**TiSiO4 (Cmmm): setting the density by biaxial strain in the (001) plane**

The task for TiSiO4 (Cmmm) is to find the biaxial strain in the (001) plane that brings its density to 4.524 g/cm³, within 0.020 g/cm³, using LDA calculations in VASP. We can run at -3, -1.5, 0, +1.5 and +3 %, with nothing in between.

Run 1, at +3 %, comes out at 4.155 g/cm³. Because stretching a crystal usually lowers its density, a value that is too low means stepping toward 0 %. Result: 4.340 g/cm³.

Fitting a straight line to the last pair of runs points to about -3.0 %. At -3 %, the nearest setting on offer, the result is 4.521 g/cm³. This meets the tolerance. Search finished.